Which of 13 crystals of four elements has a shear modulus of 157.71 GPa, within 6.00 GPa? The shear modulus is calculated for one candidate at a time with PET-MAD-S 1.6 in UPET.

The table below summarises the mean nearest-neighbour distance for each candidate, taken from earlier calculations.

```
candidate,structure,mean nearest-neighbour distance (Å)
NbMoSi3C5,Cm,1.925
HfSi2GeO8,C2/m,1.821
LuGaIn2O6,R3,2.050
InCuAg2Au,R3m,2.778
Y3Ag3SiPb2,P-62m,2.865
Zn3HgTeSe3,Cm,2.512
GaIn2BiSb2,Imm2,2.775
ZrTiTa4Si12,P2,2.549
Al3SbPN,P3m1,2.182
GaIn2AsP2,P3m1,2.474
Cs2CuBiBr6,P4/mmm,2.927
Si8GeSn6C,Amm2,2.355
HfTi4CN4,Imm2,2.132
```

Among crystals of four elements, a larger mean nearest-neighbour distance has mostly gone together with a lower shear modulus in earlier results. The search uses this as a guide.

1. Candidate 1 is ZrTiTa4Si12, giving 130.33 GPa.
2. Because the last result falls short of the target, Si8GeSn6C is taken next for its smaller mean nearest-neighbour distance of 2.355 Å. Its result is 36.54 GPa.
3. The rule of thumb fails for Si8GeSn6C, whose result moved away from the target. The mean nearest-neighbour distance is not all that counts, and further candidates are tried. Since the value is too low, the next crystal should have a smaller mean nearest-neighbour distance. The choice is HfSi2GeO8, at 1.821 Å, and it yields 158.52 GPa.

That is within the tolerance, so this is the crystal the search was meant to find.